## Finding the biaxial strain in the (0001) plane that gives GaInSeS (P-6m2) a target band gap

The goal is the biaxial strain in the (0001) plane that brings the band gap of GaInSeS (P-6m2) to 0.89 eV, within 0.03 eV. We calculate with PBE+D3(BJ) in the unnamed code. The data set contains runs at -1.5, -0.75, 0, +0.75 and +1.5 % only.

The search begins at 0 %, which gives 0.59 eV. Since the value is too low and one run gives no direction, the next run goes to +1.5 %. It returns 0.31 eV. A linear estimate from the last two runs puts the target near -1.61 %. We run at -1.5 %, the closest setting available, and obtain 0.88 eV. That matches the target of 0.89 eV within the tolerance, and the search ends after three runs.